We search for the biaxial strain in the (111) plane that brings the phonon-limited electron mobility at 300 K of ZnO (zinc blende) to 312.21 cm²/(V s). The tolerance is 2.00 cm²/(V s). All runs use PBEsol in Quantum ESPRESSO. For the mobility, the bands were fitted to HSE06 in VASP, and the electron–phonon couplings come from a GGA in Quantum ESPRESSO. The settings available for runs are -3, -2, -1 and 0 %, and no others.

The first run, at -3 %, gives 271.62 cm²/(V s). The first run at an extreme setting gave a value that was too low. This leaves settings on one side only. We therefore try -1 %. The result is 301.45 cm²/(V s). A straight line through the two latest points suggests -0.3 %. Running at 0 %, as close as the settings allow, gives 311.50 cm²/(V s). This is within the tolerance of the target, 312.21 cm²/(V s). The search ends here, after three runs.